The question is which pressure gives Be4Te3Se (P-4m2) a minimum direct gap of 2.088 eV, to within 0.010 eV. I answered it with r2SCAN calculations in VASP 6.6.1. Runs are only available at 0, 2, 4 and 6 GPa.

First run at 0 GPa, result 2.303 eV. The value from the first run, at the edge of the available settings, is too high. That leaves one direction only, and 2 GPa gives 2.229 eV. A linear estimate from the last two runs points to about 5.8 GPa, so I ran the nearest setting, 6 GPa: 2.089 eV. That is close enough, so the search stops after three runs.

Full list of runs, in the order in which they were done:

\begin{tabular}{lr}
\hline
pressure (GPa) & minimum direct gap (eV) \\
\hline
0 & 2.303 \\
2 & 2.229 \\
6 & 2.089 \\
\hline
\end{tabular}